Which of 12 crystals that contain copper has a band gap of 1.8 eV, within 0.1 eV? We calculate the band gap with WC in GPAW, one candidate at a time. A prior relaxation with HSE06 supplies the structures used here. Already known for each candidate is the mean atomic mass, listed here:

| candidate | structure | mean atomic mass (u) |
|---|---|---|
| Y2CuAgO4 | P-6m2 | 52 |
| AlCuTe2 | Ama2 | 86 |
| GaCuO2 | R-3m | 41 |
| Al2CuAuSe4 | I-4 | 79 |
| Y2ScCu3O6 | C2/m | 42 |
| YSc2Cu3O6 | C2/m | 39 |
| Cu2HgSiS4 | I-42m | 61 |
| AlCuTe2 | I-42d | 86 |
| Cu2ZnSnS4 | I-4 | 55 |
| YCuO2 | P6_3/mmc | 46 |
| SrCu2O2 | I4_1/amd | 49 |
| AlCuTe2 | P-4m2 | 86 |

For crystals that contain copper, earlier results link a higher mean atomic mass to a smaller band gap in most cases. The search uses this to pick candidates.

The search begins with AlCuTe2 (P-4m2), whose band gap is 0.7 eV. The value is too low. Next comes Cu2HgSiS4, with a lower mean atomic mass of 61 u, and it gives 0.4 eV. Against the rule of thumb, Cu2HgSiS4 lands further from the target. The mean atomic mass is clearly not the only factor. Since the value is too low, we choose YSc2Cu3O6, whose mean atomic mass is lower at 39 u. Its result is 2.4 eV. From a straight line through the last two points, the target falls at a mean atomic mass of about 46 u. We take YCuO2 (46 u), the nearest one left, and get 2.6 eV. The result for YCuO2 moves away from the target, against the rule of thumb, so the mean atomic mass does not decide everything. Since the value is too high, we choose Cu2ZnSnS4, whose mean atomic mass is higher at 55 u. Its result is 0.2 eV. A linear estimate points to a mean atomic mass of roughly 49 u. The closest remaining candidate is SrCu2O2, with 49 u. It yields 1.8 eV. This is the crystal sought. The search takes six runs in all.